Biaxial strain in the (001) plane and the mean nearest-neighbour distance of ZnTe (zinc blende)

This section asks one question. What biaxial strain in the (001) plane gives ZnTe (zinc blende) a mean nearest-neighbour distance of 2.673 Å, within 0.001 Å? Runs with BLYP+D3 in SIESTA settle it. We can compute results at -1.2, 0, +1.2 and +2.4 %, and at no other setting.

A first run at +2.4 % gives 2.694 Å. The current result is too high. Because stretching a crystal usually moves its atoms apart, the search turned to 0 %, which gave 2.681 Å. The last two runs define a straight line. It meets the target near -1.5 %. The nearest setting we can use is -1.2 %, which gives 2.673 Å. This matches the target within the tolerance, so the search ends after three runs.